# Target lattice parameter a of GeSb2Te4 (single layer): search over share of Ge replaced by Sn

The share of Ge replaced by Sn at which the lattice parameter a of GeSb2Te4 (single layer) comes to 4.3291 Å, within 0.0040 Å, is sought. Calculations were performed with PBE in VASP. No settings other than 0, 33.3, 66.7 and 100 % were considered in the calculations.

At 0 %, the first run yields 4.2991 Å.
The extreme setting used first gave too low a value. Consequently, only the settings on one side were left to be tried, and the run with 66.7 % followed, yielding 4.3533 Å.
The last two runs, joined by a straight line, place the target at about 37 %. At 33.3 %, the nearest setting available, 4.3278 Å is obtained.
The target 4.3291 Å is thereby reached within the tolerance, and no further runs were made.

All runs described above are listed in the table below, in the order in which they were carried out.

\begin{tabular}{lr}
\hline
share replaced (\%) & a (Å) \\
\hline
0 & 4.2991 \\
66.7 & 4.3533 \\
33.3 & 4.3278 \\
\hline
\end{tabular}